The task is to find, among 9 crystals of space group Cmcm, one whose formation energy is -1.9384 eV/atom within 0.0800 eV/atom. Calculations use PBE in VASP 6.6.1, one crystal at a time.

The table lists the mean nearest-neighbour distance of every candidate, taken from earlier calculations.

```
candidate  mean nearest-neighbour distance (Å)
LaNiSi2                                 2.5480
K2LiSb                                  3.1458
VFeO4                                   1.7654
Cs2AgBi                                 3.3877
VPO4                                    1.6144
FeBi                                    2.7589
ZrCu                                    2.6566
HgPdSi2                                 2.5685
MgAl2Cu                                 2.5443
```

Among crystals of space group Cmcm, a larger mean nearest-neighbour distance has mostly gone with a higher formation energy in earlier results, and the choice follows this.

For MgAl2Cu, the first candidate, the result is -0.1870 eV/atom. Above the target. A smaller mean nearest-neighbour distance is tried with VPO4 (1.6144 Å), which gives -2.2377 eV/atom. Joining the last two results by a straight line points to a mean nearest-neighbour distance of about 1.7501 Å. Among the rest, VFeO4, at 1.7654 Å, is closest. Its result is -1.8511 eV/atom. After three runs, the search stops without a result. The results so far and the rule behind the search put the mean nearest-neighbour distance of the wanted crystal between 1.6144 Å and 1.7654 Å. No untried candidate lies in that range. The closest result was VFeO4, with -1.8511 eV/atom.